The workflow varies the biaxial strain in the (0001) plane for TaNbC2 (P-6m2). It stops when the calculated in-plane stress is within 1.0 GPa of -10.7 GPa. All runs use WC in GPAW 26.7.0. Runs are possible only at the following settings: -1.5, -0.75, +0.75 and +1.5 %.

The search starts at +0.75 %. The result is 4.6 GPa. The current value is too high. It is known that more stretching needs more tensile stress. The search therefore moves to -1.5 %, which gives -10.1 GPa. The result matches the target of -10.7 GPa within the tolerance. No further runs are needed.